A screen of films that contain lead by electron affinity

The target is an electron affinity of 4.1 eV, within 0.1 eV. There are 14 films that contain lead to choose from. Candidates are calculated one by one, using HSE06 in VASP. The crystal structures were relaxed beforehand with PBEsol. Each candidate's band gap comes from an earlier calculation. The table gathers these values.

```
candidate          crystal structure                    film  band gap (eV)
Pb5TeSe4(110)                   C2/m                   8.2 Å            1.4
SnPb2TeSe2(100)                 Imm2                   8.7 Å            1.1
CdPb3S4(11-20)                  R-3m                  10.2 Å            1.2
Sn2PbSe2S(10-10)               P-3m1                   3.6 Å            0.7
Pb3TeSe2(010)                 P2_1/m                   6.6 Å            0.9
SnPb4Se5(100)                 I4/mmm                   4.3 Å            1.9
CdPbS2(100)                   Pmn2_1                   3.9 Å            2.1
Sr2PbSe3(001)                      –  9 Å, Sr at the surface            1.8
PbSe(001)                          –  9 Å, Pb at the surface            1.3
SnPb4TeSe4(11-20)                R3m                   4.3 Å            1.9
Pb6SeS5(10-10)                 P-3m1                  10.9 Å            1.3
Pb2TeS(11-20)                   R-3m                   4.4 Å            2.1
SrPbF4(001)                        –  8 Å, Sr at the surface            5.9
Sn2PbSe3(11-20)                P-3m1                   4.2 Å            1.8
```

Earlier results for films that contain lead show a trend. Those with a larger band gap mostly have a smaller electron affinity. This guides the choice.

Start with SnPb4TeSe4(11-20). The calculation gives 3.1 eV. Too low. The next candidate needs a smaller band gap. That is Sn2PbSe2S(10-10), at 0.7 eV. Its result is 4.1 eV. This is the crystal we were looking for.